Among 14 crystals that contain niobium, the aim was to find one with a maximum zone-centre phonon frequency without LO shift of 502.63 cm⁻¹, within 20.00 cm⁻¹. Each candidate was calculated separately with PET-MAD-S 1.6 in UPET.

The table below lists the volume per atom of each candidate, taken from earlier calculations.

| candidate | volume per atom (Å³) |
|---|---|
| TaNbSiGe (Pmmm) | 16.40 |
| TiNbCN (P-6m2) | 12.29 |
| TiNb3N4 (Imm2) | 10.62 |
| Ta5NbC6 (P-3m1) | 11.13 |
| Hf2TiNbN4 (I-4m2) | 10.95 |
| TiNbSi2 (Immm) | 15.11 |
| TaNbSe8 (P422) | 23.01 |
| TiNbAl6 (C2/m) | 15.67 |
| Nb2WMo2 (C2/m) | 16.67 |
| HfTa2NbC4 (R3m) | 11.45 |
| TaNb2C3 (I4/mmm) | 11.27 |
| Ti3NbSi4 (Pm) | 14.89 |
| NbSi4C5 (P3m1) | 11.09 |
| TaNbAsN (Cm) | 13.97 |

Among crystals that contain niobium, a larger volume per atom had mostly come with a lower maximum zone-centre phonon frequency without LO shift in earlier results, so this trend was followed when picking candidates.

The search began with TiNbAl6. Its maximum zone-centre phonon frequency without LO shift came out as 348.53 cm⁻¹.

To bring the value up, a candidate with a smaller volume per atom was needed. The choice was TiNbCN, at 12.29 Å³, and its result was 635.33 cm⁻¹.

From a straight line through the last two results, the target corresponded to a volume per atom of about 13.85 Å³. Among the candidates left, TaNbAsN was nearest at 13.97 Å³. Its result was 511.50 cm⁻¹.

This was the crystal that was being looked for, so the search ended.